Which of 11 crystals of space group P3m1 has a mean nearest-neighbour distance of 2.75 Å, within 0.02 Å? We calculated the mean nearest-neighbour distance with PBEsol in Quantum ESPRESSO 7.5, one candidate at a time. The following table gives the known mean atomic mass of each candidate.

| candidate | mean atomic mass (u) |
|---|---|
| ZnPbAsP | 95 |
| In5BN6 | 56 |
| TaWMoAs3 | 114 |
| AlGa5Sb6 | 92 |
| B3SbAs2 | 51 |
| Al3Cu3Ir2 | 82 |
| Mg3Se2S | 44 |
| Cd3Hg3Te4Se2 | 134 |
| Ti3Al2WC2 | 51 |
| Zr4Nb2C3N3 | 52 |
| SiGe6Sn | 73 |

Among crystals of space group P3m1, a higher mean atomic mass has mostly been found together with a larger mean nearest-neighbour distance in earlier results, and the selection of candidates was guided accordingly. For SiGe6Sn, the first candidate, the calculation yields 2.47 Å. As the result falls short of the target, we turned to a crystal with a higher mean atomic mass, namely TaWMoAs3 (114 u), which yields 2.55 Å. To raise the result, we selected a crystal with a higher mean atomic mass: Cd3Hg3Te4Se2, at 134 u. Its calculation yields 2.74 Å. As this value matches the target within the tolerance, the search ends with this crystal, after three runs in total.